Locating a chosen effective hole mass among crystals of space group Cm that contain oxygen

This search looks for an effective hole mass of 2.65 mₑ, within 0.08 mₑ, among 10 crystals of space group Cm that contain oxygen. Each candidate is calculated in turn with PBEsol in CP2K. The geometries come from an earlier relaxation with r2SCAN.

Known values of the band gap, from earlier calculations, are listed for each candidate in the table.

```
candidate      band gap (eV)
ZrHfTi2O8               2.66
Zr3Hf3SN6O2             1.26
ZrHfSi2O8               4.44
Zr3Hf3S2N6O             1.20
Ta4Nb2O15               2.74
Pb4TeSO10               1.65
ZrSi2GeO8               3.59
ZrHfGe2O8               3.54
ZrSi4Ge2SnO16           2.57
TaVMoO8                 1.00
```

Previous results on crystals of space group Cm that contain oxygen indicate that the effective hole mass is mostly larger where the band gap is larger. The search relies on this trend. Our first candidate, Zr3Hf3S2N6O, yields 0.60 mₑ. The result is too low. We therefore pick a crystal with a larger band gap: ZrHfSi2O8, at 4.44 eV. It gives 3.23 mₑ. A straight line through the last two results puts the target at a band gap of about 3.73 eV. Among the remaining candidates, ZrSi2GeO8 comes nearest, at 3.59 eV. It gives 2.69 mₑ. This lies within the tolerance, so this crystal is the one looked for.